At which share of Ga replaced by Al does the density of LiGaC (half-Heusler) reach 2.5 g/cm³, within 0.1 g/cm³? This is answered by calculations with PBEsol in GPAW. The possible settings for a run are limited to 0, 25, 50, 75 and 100 %, so the answer has to be found among these values.

The first run, at 25 %, gives 4.2 g/cm³. A second run at 0 % is needed, as the value is too high and one point alone cannot show which way to go. It yields 4.8 g/cm³. The last two runs, joined by a straight line, point to roughly 96 %. The closest setting that can be used is 100 %, and it yields 2.6 g/cm³. With this the target of 2.5 g/cm³ is met within the tolerance, and the search is complete.